# The band gap as a criterion for choosing among crystals that contain tellurium

Among 13 crystals that contain tellurium, one with a band gap of 1.85 eV, within 0.08 eV, is wanted. Calculations with r2SCAN in VASP treat one candidate at a time. The formation energy of each candidate has been calculated before. The table that follows reports these results.

| candidate | structure | formation energy (eV/atom) |
|---|---|---|
| Pb6Te3SeS2 | Pmmm | -0.525 |
| GaAgTe2 | Ima2 | -0.271 |
| Lu3Sc5Te | P-62m | -0.329 |
| Mg3Cd2Te3Se2 | Cm | -0.968 |
| Sn3TeSe2 | P2/m | -0.340 |
| Cd2Hg3Te4Se | Imm2 | -0.343 |
| K3NaTe2O6 | P-3 | -1.658 |
| CdPb4Te5 | C2/m | -0.482 |
| Ga3In5Te8 | C2 | -0.357 |
| In2GeTe4 | I-4m2 | -0.172 |
| Zn4Cd2Te3S3 | Cm | -0.668 |
| CaGa2Te4 | Cccm | -0.814 |
| Hg8Te6SeS | Pmm2 | -0.188 |

Among crystals that contain tellurium, a higher formation energy has in earlier results mostly gone together with a smaller band gap. The search draws on this tendency. The search starts with K3NaTe2O6. The result is 3.94 eV. The value lies above the target. A higher formation energy is called for, and CaGa2Te4, at -0.814 eV/atom, gives 0.62 eV. The last two results define a straight line. It reaches the target at a formation energy of roughly -1.127 eV/atom, so Mg3Cd2Te3Se2, at -0.968 eV/atom, is next. Its value is 1.88 eV. This meets the target of 1.85 eV within the tolerance. The crystal sought has been found after three runs.